The aim is to find the biaxial strain in the (111) plane at which CuBC4N4 (P-43m) reaches an in-plane stress of 0.672 GPa, to within 0.100 GPa. We use r2SCAN calculations, run in the unnamed code. Calculations are only available at the following settings: -2.4, -1.2, +1.2 and +2.4 %.

Our first run is at +2.4 % and gives 1.575 GPa. So far the result is too high. We know that more stretching needs more tensile stress, and that points the search toward −1.2 %. The run with −1.2 % gave −0.564 GPa. From a straight line through the two latest points, the target should lie near +0.9 %. At +1.2 %, the nearest available setting, we get 0.713 GPa. The run at +1.2 % gives 0.713 GPa, which meets the target. The search took three runs.